### Ga2In6Te3Se5 (Pm): share of In replaced by Al required for a given lattice parameter c

The share of In replaced by Al is sought at which the lattice parameter c of Ga2In6Te3Se5 (Pm) comes to 17.132 Å, within 0.040 Å. The lattice parameter c is calculated with MACE-MPA-0+D3(BJ) in MACE. The admissible settings are 0, 16.7, 66.7, 83.3 and 100 %, and no others.

Starting at 100 %: 16.342 Å.

The starting setting was at one end of the range, and it fell short. Hence only settings on the opposite side are left, and 83.3 % is tried next, giving 16.483 Å.

The last two runs, joined by a straight line, put the target near 6 %. Run at 0 %, the closest available: 17.135 Å.

This is close enough to the target, and the search ends here after three runs.

Each run described above appears below, listed in the order it was made.

| share replaced (%) | c (Å) |
|---|---|
| 100 | 16.342 |
| 83.3 | 16.483 |
| 0 | 17.135 |